Here is our question. At which strain along [0001] under uniaxial stress does the mean nearest-neighbour distance of GaAl3N4 (P3m1) reach 1.8860 Å, within 0.0004 Å? We answer it with LDA calculations in VASP. Only the following settings can be chosen for a run: -0.8, 0, +0.8 and +1.6 %.

First we try 0 %. We obtain 1.8904 Å.

The current value is too high. Here the physics helps, since stretching a crystal usually moves its atoms apart. The next setting is therefore -0.8 %. It gives 1.8862 Å. We have hit the target within the tolerance. The search is over.